Runs with PBEsol in VASP determine the strain along [100] under uniaxial stress at which Al5InSb6 (C222) has a minimum direct gap of 1.05 eV, within 0.01 eV. Only the settings 0, +1.2, +2.4 and +3.6 % are available for this search.

Starting at +1.2 %, the calculation gives 1.07 eV.

The value is too high, and a single run gives no direction, so the next run uses +2.4 %. It yields 1.01 eV.

No available setting meets the target of 1.05 eV. It lies between the results for the neighbouring settings +1.2 % and +2.4 %, neither of which comes close enough. The nearer one, +1.2 %, gives 1.07 eV, and linear interpolation places the target near +1.6 %.